## Selecting one of the films with (11-20) faces by its electron affinity

To find an electron affinity of 2.4 eV, within 0.1 eV, among 12 films with (11-20) faces, I ran PBEsol calculations in SIESTA 5.4.2 for one candidate after another. For each candidate, the band gap from earlier calculations is as follows.

| candidate | crystal structure | film | band gap (eV) |
|---|---|---|---|
| ScZnInO4(11-20) | R3m | 8.5 Å | 1.940 |
| Ga4InP5(11-20) | R3m | 7.8 Å | 1.192 |
| ScInN2(11-20) | R-3m | 9.8 Å | 0.465 |
| InAlSb2(11-20) | R3m | 11.1 Å | 0.588 |
| AlAs(11-20) | wurtzite | 8.0 Å | 1.665 |
| KYS2(11-20) | R-3m | 4.1 Å | 3.142 |
| Sn2SeS(11-20) | R-3m | 8.3 Å | 0.733 |
| SiC(11-20) | wurtzite | 9.2 Å, H-capped | 2.698 |
| Bi(11-20) | R-3m | 6.9 Å | 0.208 |
| Al2AsP(11-20) | R3m | 9.9 Å | 0.750 |
| YTeF(11-20) | R-3m | 8.2 Å | 1.039 |
| SiGe3(11-20) | P3m1 | 6.0 Å, H-capped | 2.030 |

For films with (11-20) faces, previous results indicate that the band gap and the electron affinity tend to move in opposite directions: where the band gap is larger, the electron affinity is mostly smaller. This informs the order of candidates.

The calculation for Sn2SeS(11-20), the first candidate, gives 3.7 eV.

The value is too high. Moving to a larger band gap, the next candidate was ScZnInO4(11-20), with 1.940 eV, and it gave 3.4 eV.

That is too high, so the next candidate should have a larger band gap: KYS2(11-20), at 3.142 eV. It gave 1.9 eV.

A linear estimate from the last two points places the target near a band gap of 2.741 eV. The closest remaining candidate is SiC(11-20), at 2.698 eV, which yielded 2.4 eV.

The result agrees with 2.4 eV, which identifies this crystal as the one sought.